## A search over biaxial strain in the (11-20) plane for a target band gap in CdSnO3 (R32)

This protocol describes a search for the biaxial strain in the (11-20) plane at which the band gap of CdSnO3 (R32) equals 0.54 eV within 0.01 eV. All runs use PBE in CP2K 2026.2. The crystal structures had been relaxed with PBEsol before these calculations. In this protocol, the allowed settings are fixed to -1.6, -0.8, 0, +0.8 and +1.6 %. Intermediate settings cannot be run.

We start at 0 % and obtain 0.51 eV. The value is below the target. A single run does not show the direction, so we try -1.6 % next and obtain 0.56 eV. Drawing a straight line through the last two results, we expect the target near -0.96 %. The closest setting we can use is -0.8 %. It gives 0.54 eV. With this, the target of 0.54 eV is met within the tolerance, and the search stops.